Sought is a crystal among 12 crystals that contain lead whose minimum direct gap lies within 0.090 eV of 1.444 eV. Calculations use HSE06@PBE in GPAW, one candidate after another. All structures come from an earlier relaxation with r2SCAN, a different method. Already available for every candidate is its mean atomic mass:

| candidate | mean atomic mass (u) |
|---|---|
| Pb6SeS5 (C2/m) | 123.54 |
| CaPbF6 (Fm-3m) | 45.16 |
| Zn5PbS6 (P3m1) | 60.54 |
| ZrSn2PbO6 (Fm-3m) | 63.18 |
| K2SnPbCl6 (P4/mmm) | 61.68 |
| Cd3Pb3SeS5 (P3m1) | 99.84 |
| NbPb2BiO6 (I4/m) | 81.23 |
| Si2PbC3 (P6_3mc) | 49.90 |
| Ca3PbSe4 (Pmmm) | 80.41 |
| CdPbTeS (R3m) | 119.82 |
| HfSi2PbO8 (P3) | 47.49 |
| Ag2GePbS4 (Ama2) | 77.98 |

Guide for the choice: in earlier results for crystals that contain lead, the minimum direct gap is mostly smaller where the mean atomic mass is higher. First comes Pb6SeS5. Its minimum direct gap is 0.787 eV. To bring the value up, CdPbTeS is taken next, since its mean atomic mass is lower (119.82 u). The result is 1.351 eV. Below the target: a lower mean atomic mass is needed, and NbPb2BiO6, at 81.23 u, gives 2.792 eV. To bring the value down, Cd3Pb3SeS5 is taken next, since its mean atomic mass is higher (99.84 u). The result is 1.502 eV. That matches the target of 1.444 eV, and the search stops after four runs.